Using PET-OMAD-S+D3(BJ) in UPET, the share of Sc replaced by Y was adjusted from run to run to bring the lattice parameter a of ScAuSn (half-Heusler) to 6.3991 Å, within 0.0030 Å. The available settings are limited to 0, 6.25, 12.5 and 25 %.

The first run, at 0 %, gives 6.3390 Å. An undershoot at the very first run, which used the outermost setting, leaves a single direction open. Moving one step in that direction, to 12.5 %, gives 6.3685 Å. From a linear estimate the target should lie at roughly 25.5 %. The run is made at 25 %, the closest available setting, and returns 6.3977 Å. This is within the tolerance of the target, so the search ends here.